Results of the mean nearest-neighbour distance search over crystals of two elements

Which of the 11 crystals of two elements has a mean nearest-neighbour distance of 2.958 Å, give or take 0.050 Å? I checked one candidate at a time with optB86b-vdW calculations in VASP.

For guidance I had the mean atomic mass of all candidates already, as in this table.

```
candidate          mean atomic mass (u)
CdSe (wurtzite)                   95.69
CsBr (CsCl type)                 106.41
BaSe3 (Cmcm)                      93.56
SnO2 (P6_222)                     50.24
ZrN (NiAs type)                   52.62
TaN (zinc blende)                 97.48
PbI2 (Cmce)                      153.67
CdS (wurtzite)                    72.23
Ag3Sn (P-3m1)                    110.58
InTe (R3m)                       121.21
AgPt3 (I4/mmm)                   173.28
```

Earlier results for crystals of two elements show that those with a higher mean atomic mass mostly have a larger mean nearest-neighbour distance as well, so I used that to guide the choice.

The first candidate was SnO2, and its mean nearest-neighbour distance came out as 1.944 Å.

Too low, so I picked InTe, whose mean atomic mass of 121.21 u is higher. Its result was 2.834 Å.

To bring the value up, I chose PbI2, with a higher mean atomic mass of 153.67 u, and it gave 3.235 Å.

The search has come to an end without a match. Going by the results so far and the rule that guided the search, the crystal we want should have a mean atomic mass between 121.21 u and 153.67 u, but none of the untried candidates falls in that range. The closest I got was InTe, at 2.834 Å.